The aim of this part is to find the share of F replaced by O at which the lattice parameter c of InHF2 (P4/mmm) reaches 3.7431 Å, to within 0.0020 Å, using PBE calculations in VASP. Only the settings 0, 6.25, 12.5 and 25 % were available for the runs.

A first run was made at 6.25 % and gave 3.7135 Å. This value is lower than the target, and to find out which way to go a second run was made at 12.5 %, which gives 3.7226 Å. A straight line through the last two runs reaches the target at about 26.6 %, so the next run was made at the nearest available setting, 25 %, which gives 3.7418 Å. This is close enough to the target of 3.7431 Å, so the search ended after three runs.